Which of 9 crystals of space group C2/c has a density of 4.6 g/cm³, within 0.2 g/cm³? To answer this, the density is calculated for one candidate at a time with PET-OMat-S in UPET. The search is guided by the mean atomic mass, known for all candidates and given below.

```
candidate   mean atomic mass (u)
AgSbS2                        73
YTaO4                         56
CsGaS2                        67
NbVO4                         35
ScTaO4                        48
LaTaO4                        64
FeSiO3                        26
Ta2VC3                        75
Ga2Co3GeSn                    73
```

For crystals of space group C2/c, previous results indicate that the mean atomic mass and the density tend to rise together, a higher mean atomic mass mostly accompanying a higher density. The next candidate is chosen with this in mind.

The first calculation, for ScTaO4, yields 7.1 g/cm³.

Too high, so the search moves to a lower mean atomic mass. FeSiO3, at 26 u, yields 3.7 g/cm³.

A linear estimate based on the last two results puts the required mean atomic mass at about 32 u. The nearest candidate left is NbVO4, with 35 u, and the calculation gives 5.4 g/cm³.

The search ends here without a result. By the rule applied and the data gathered, the mean atomic mass of the wanted crystal ought to lie between 26 u and 35 u. No remaining candidate has a value in this window. The closest approach was 5.4 g/cm³, for NbVO4.